# Adjusting share of Si replaced by Sn to reach a given formation energy in Si3Ge3N8 (Pm)

For Si3Ge3N8 (Pm), the share of Si replaced by Sn giving a formation energy of -0.66 eV/atom, within 0.04 eV/atom, is located through MACE-MPA-0 calculations in MACE. Runs are possible only at 0, 33.3, 66.7 and 100 %.

A first calculation at 100 % yields 0.09 eV/atom. The first run already used a setting at the end of the range, and its value came out too high. That leaves only the settings on one side of it, so the next run uses 33.3 %. It gives -0.37 eV/atom.

The last step went the right way but not far enough. The next run, at 0 %, gives -0.63 eV/atom. The target is met within the tolerance, which ends the search.

All runs are collected in the following table in the order of execution.

| share replaced (%) | formation energy (eV/atom) |
|---|---|
| 100 | 0.09 |
| 33.3 | -0.37 |
| 0 | -0.63 |